At which pressure does the lattice parameter a of Rh (fcc) reach 3.767 Å, within 0.003 Å? We answer this with MEAM calculations in LAMMPS 22 Jul 2025. The available settings are 0, 4, 8 and 12 GPa. No other settings can be run.

The first run, at 4 GPa, gives 3.782 Å. Because pressure usually shortens the lattice parameters, a result that is too high calls for a move toward 12 GPa. That run gives 3.749 Å. A linear estimate from the last two runs points to about 7.6 GPa. We run the nearest setting, 8 GPa, and get 3.765 Å. That matches 3.767 Å within the tolerance, and the search is done.